Here it is shown how the biaxial strain in the (10-10) plane can be found at which the mean nearest-neighbour distance of AlGa2InO6 (P-3m1) equals 1.9751 Å to within 0.0008 Å. Each run is a calculation with PBE in CP2K 2026.2. It should be kept in mind that runs are possible at -1.5, -0.75, 0, +0.75 and +1.5 % and at no other settings.

At +1.5 %, the first run gives 1.9920 Å. So far the result is too high. It is known that stretching a crystal usually moves its atoms apart. Accordingly, 0 % is tried next, and 1.9902 Å is obtained. The last step went in the right direction but not far enough. The next run is therefore made further on, at -0.75 %, and gives 1.9825 Å. If a straight line is drawn through the last two results, the target is reached at about -1.47 %. The run is made at the nearest available setting, -1.5 %, and gives 1.9751 Å. This is within the tolerance, so the search is complete.